### YMn6Sn6 (P6/mmm): determination of the share of Sn replaced by Ge required for a specified density

We require the share of Sn replaced by Ge that brings the density of YMn6Sn6 (P6/mmm) to 7.44 g/cm³ (tolerance 0.02 g/cm³). Runs were made with MACE 0.3.16 at the MACE-MPA-0 level. Calculations can only be run at the following settings: 0, 16.7, 66.7, 83.3 and 100 %.

We began at 16.7 %, which gives 7.76 g/cm³. That is too high. To establish the direction, a second run at 83.3 % was made, giving 7.54 g/cm³. Moving the right way, but not far enough: the search continued to 100 %, giving 7.44 g/cm³. That is close enough to the target, and the search stops at this point.

The table below lists each run in turn, from first to last.

| share replaced (%) | density (g/cm³) |
|---|---|
| 16.7 | 7.76 |
| 83.3 | 7.54 |
| 100 | 7.44 |